Calculations with PBEsol in Quantum ESPRESSO determine at which biaxial strain in the (0001) plane the volume per atom of ScGaInN3 (P3m1) reaches 11.391 Å³ within 0.020 Å³. Computations were restricted to 0, +0.75, +1.5 and +2.25 %.

The calculation at 0 % comes first and gives 11.019 Å³. The result is too low. It is known that stretching a crystal usually gives it more volume, which points to +1.5 %. The run at +1.5 % gives 11.265 Å³. From a straight line through the last two results, the target lies at about +2.27 %. We run at +2.25 %, the nearest setting available, and obtain 11.389 Å³. The target of 11.391 Å³ is thus met within tolerance, after three runs.